The question addressed here is at which pressure the mean nearest-neighbour distance of MnNi (CsCl type) reaches 2.4219 Å, within 0.0030 Å, and calculations with VASP at the PBEsol level are used to answer it. It should be kept in mind that the available settings are limited to 0, 4, 8 and 16 GPa.

At 0 GPa, the initial calculation yields 2.4845 Å. The result so far was too high, and since pressure usually brings the atoms closer together, the next run used 8 GPa, which gave 2.4515 Å. On a linear estimate the target lies at about 15.2 GPa, and at 16 GPa, the nearest setting available, one obtains 2.4235 Å. The result is therefore close enough to the target, and the search concluded after three runs.